## Searching crystals that contain silicon for a given density

This search runs through 12 crystals that contain silicon one by one. It stops at a density of 5.380 g/cm³, within 0.400 g/cm³. All calculations use HSE06 in the unnamed plane-wave code. Each candidate's mean atomic mass is listed below. No calculation is needed for it.

```
candidate          mean atomic mass (u)
Li2HgSiSe4 (I-4)                  69.80
CdCu2SiTe4 (Aem2)                 97.25
ZrMoSi (Fmmm)                     71.75
ZrTa3Si2 (Fmm2)                  115.04
Ga4SiGeS2 (I-4)                   55.47
CuAgHgSiTe4 (I-4)                113.81
Hf3TaSiC (Aem2)                  126.09
SiO2 (I-42d)                      20.03
Hf2SiGeO8 (I-4m2)                 48.81
SiSnPb2P4 (I-4)                   85.64
SiS2 (C222_1)                     30.74
Ta6Si2Ge (P-62m)                 134.94
```

Among crystals that contain silicon, a higher mean atomic mass mostly goes with a higher density. Earlier results show this. The choice of candidate follows it.

SiS2 is calculated first. It gives 2.110 g/cm³. That is too low. The next candidate has a higher mean atomic mass: Ga4SiGeS2, at 55.47 u. It gives 4.186 g/cm³. Fitting a straight line to the last two points gives a mean atomic mass of about 69.69 u. Li2HgSiSe4, at 69.80 u, is the nearest match left. It yields 4.752 g/cm³. By a linear estimate, the target lies near a mean atomic mass of 85.70 u. The next candidate is SiSnPb2P4 (85.64 u), the closest left. It gives 5.728 g/cm³. This crystal fits the requirement. No further candidates are needed.